A search over the pressure for a target volume per atom of MgGeO2 (P4mm)

At which pressure does MgGeO2 (P4mm) attain a volume per atom of 12.64 Å³ within 0.20 Å³? I address this question with rev-vdW-DF2 in VASP. For this question I was limited to 0, 1.5, 3 and 6 GPa.

My first run, at 1.5 GPa, gives 13.60 Å³. At this point my result was too high. It is known that pressure lowers the volume per atom, so the next setting I chose was 6 GPa, and it yielded 12.31 Å³. With the target bracketed by 1.5 GPa and 6 GPa, I try 3 GPa, which lies between the two, and find 13.07 Å³. Neither 3 GPa nor 6 GPa reaches 12.64 Å³ within the tolerance, although these neighbouring settings enclose it. I therefore report 6 GPa, whose result of 12.31 Å³ is the closest. From a linear interpolation between the two results, the target would be met at about 4.7 GPa.